Let's find the thickness of a film with (001) faces at which the work function of HfMoSi (Pnma) hits 4.37 eV, within 0.01 eV. We use VASP with PBEsol for each run. Keep in mind that runs are possible only at 4.1, 8.1, 12.2 and 16.3 Å, and at no other setting.

The first run is at 16.3 Å, and it gives 4.33 eV. Starting at the edge of the available settings gave a value below what we want. Nothing lies past that edge, so the search can only continue inward, with 12.2 Å. That run gives 4.35 eV. That step went the right way but not far enough, so we go on to 4.1 Å. It gives 4.44 eV. With the target between the results at 4.1 Å and 12.2 Å, the natural next step is 8.1 Å, which gives 4.37 eV. That falls within the tolerance, so we are done.